Finding a crystal with a target maximum zone-centre phonon frequency without LO shift among crystals of space group I4/mmm

Using the unnamed code at the LDA level, I search 13 crystals of space group I4/mmm for a maximum zone-centre phonon frequency without LO shift of 168.4 cm⁻¹, with a tolerance of 20.0 cm⁻¹, calculating one candidate at a time. I start from the volume per atom values of the candidates, known from earlier calculations and collected in the following table.

```
candidate   volume per atom (Å³)
Cs2HgF4                    20.63
Hg3TeS2                    22.12
Bi2SeO2                    17.75
Zn8SiGe2Sn                 17.32
InCo4Sn2Sb                 16.09
Sb2SeO2                    16.19
Zr2Ag                      19.96
P2SeO2                     11.95
Ba2IrO4                    14.53
Hf4CN2                     13.00
Hf2Au                      19.27
Mg8SiGe2Sn                 21.60
YIr2Si2                    15.85
```

I guide the selection by a trend seen in earlier results for crystals of space group I4/mmm: a larger volume per atom mostly comes with a lower maximum zone-centre phonon frequency without LO shift. A first calculation for P2SeO2 yields 493.2 cm⁻¹. Too high. A crystal with a larger volume per atom comes next, namely Hf2Au at 19.27 Å³, which gives 170.5 cm⁻¹. The value agrees with 168.4 cm⁻¹ within the tolerance, so this crystal is the answer to the search.